### Searching crystals of space group C2 for a wanted effective electron mass

Here we search 13 crystals of space group C2 for an effective electron mass of 0.71 mₑ. The tolerance is 0.02 mₑ. We calculate one candidate after the other with PBEsol in the unnamed code. Earlier calculations give the minimum direct gap of each candidate. Here they are.

```
candidate	minimum direct gap (eV)
Li2In2SeS3	1.96
Cd2Si2Sb3P	0.41
Al2Cu2SeS3	1.49
GaPSe2S2	1.82
Lu4S5O	2.36
HfZnSi2O7	4.11
Na2Al2SeS3	3.23
Zn3Si2GeP6	0.63
Al2Ag2SeS3	1.62
Mg2Cd2Te3Se	1.37
AlGaP2Se8	1.38
Be2Cd2Te3Se	1.54
Na3LiNb4O12	3.88
```

Among crystals of space group C2, a larger minimum direct gap mostly goes with a larger effective electron mass, according to earlier results. That helps us pick the next candidate. First candidate: Al2Cu2SeS3. Its effective electron mass is 0.19 mₑ. Too low. The next candidate should have a larger minimum direct gap. We choose Li2In2SeS3, whose minimum direct gap is 1.96 eV, and get 0.26 mₑ. We are below the target. So we look for a larger minimum direct gap. Lu4S5O, at 2.36 eV, gives 0.72 mₑ. The search is over after three runs: this crystal is the one we were looking for.